This search covers 16 crystals of three elements. The goal is a minimum direct gap of 0.47 eV, within 0.10 eV. Candidates are calculated one at a time with AM05 in ABINIT 10.8.3. The atomic positions and cells had already been relaxed with PBE.

The mean atomic mass is already known for each candidate. The table lists it.

```
candidate         structure  mean atomic mass (u)
Ga3AlN4                  Cm                    37
Pb6Se5S                C2/m                   139
Hf3SnO8                Cmmm                    65
ZrSiO4                 Cmmm                    31
AlPO4                   I-4                    20
TiSiC2                 P3m1                    25
Si3SnO8                Cmmm                    28
ZrGeO3     cubic perovskite                    42
GaAlAs2                 R3m                    62
MgZn2O3                P3m1                    34
Zn2TeS                 P3m1                    73
Ge3SnO8                Cmmm                    39
TiSnS4                I-4m2                    49
NbPO5                P4/nmm                    29
Pb2SeS                  R3m                   131
PbTiO3     cubic perovskite                    61
```

Earlier results for crystals of three elements show a trend. Those with a higher mean atomic mass mostly have a smaller minimum direct gap. We use this to choose the next candidate.

We start with MgZn2O3. The result is 1.26 eV. This is too high. So we pick a crystal with a higher mean atomic mass: TiSnS4, with 49 u. It gives 0.46 eV. The value agrees with 0.47 eV within the tolerance. So this crystal is the one we wanted.